For VPt2Te2Se4 (P-3m1), we look for the pressure at which the mean nearest-neighbour distance comes to 2.5587 Å, allowing 0.0020 Å either way. We use PBE+D3(BJ) in VASP 6.6.1 for each calculation. For this question, the runs are limited to 0, 2, 4 and 6 GPa. Other settings cannot be computed here.

For a start, we try 6 GPa, which gives 2.5499 Å. The current result is too low. We can use what we know, namely that pressure usually brings the atoms closer together, to pick 2 GPa as the next setting. It gives 2.5701 Å.

The linear estimate from the last two runs is about 4.3 GPa. The closest setting we can use is 4 GPa, which gives 2.5597 Å. Good, that lies within the tolerance of the target value. The search ends here.